PBE calculations with VASP 6.6.1 locate the biaxial strain in the (0001) plane giving SiC (R3m) an in-plane stress of 4.74 GPa (tolerance 0.90 GPa). The accessible settings are restricted to -1.6, -0.8, +0.8 and +1.6 %.

At -1.6 %, the result is -9.91 GPa. The current value is too low, and more stretching needs more tensile stress. The search therefore moves to -0.8 %, with -4.79 GPa.

The last two results, joined by a straight line, meet the target near +0.69 %. At +0.8 %, the closest available setting, the value is 4.47 GPa. This is within tolerance of the target, and no further runs are needed.